Matching a chosen bulk modulus among crystals of two elements: a worked exercise

Problem: which of 12 crystals of two elements has a bulk modulus of 276.34 GPa, within 10.00 GPa? We calculate the bulk modulus one candidate at a time, with MACE-MPA-0 in MACE 0.3.16.

The table lists the volume per atom of each candidate. These values come from earlier calculations.

```json
[
  {"candidate": "Ta2Mo3", "structure": "Fmmm", "volume per atom (Å³)": 16.72},
  {"candidate": "CuSn4", "structure": "Ccce", "volume per atom (Å³)": 24.65},
  {"candidate": "NbW5", "structure": "Cmmm", "volume per atom (Å³)": 16.35},
  {"candidate": "YHg", "structure": "CsCl type", "volume per atom (Å³)": 25.93},
  {"candidate": "ThRh", "structure": "Cmcm", "volume per atom (Å³)": 23.44},
  {"candidate": "PtMo3", "structure": "Cu3Au type", "volume per atom (Å³)": 15.66},
  {"candidate": "Co5Cu", "structure": "Cm", "volume per atom (Å³)": 11.07},
  {"candidate": "CoRu7", "structure": "P-6m2", "volume per atom (Å³)": 13.56},
  {"candidate": "Ag3Ru", "structure": "Cu3Au type", "volume per atom (Å³)": 17.08},
  {"candidate": "Co2Cu3", "structure": "R-3m", "volume per atom (Å³)": 11.50},
  {"candidate": "Rh2Bi", "structure": "antifluorite", "volume per atom (Å³)": 19.83},
  {"candidate": "ZrZn2", "structure": "cubic Laves", "volume per atom (Å³)": 16.69}
]
```

We can use a trend found in earlier results for crystals of two elements. In these crystals, the bulk modulus is mostly lower where the volume per atom is larger. That guides our choice.

First we take CoRu7. Its bulk modulus is 321.65 GPa. We are above the target. We therefore move to a larger volume per atom. The candidate PtMo3 has 15.66 Å³ and gives 275.94 GPa. The value matches the target within the tolerance. This crystal is the one sought, found after two runs.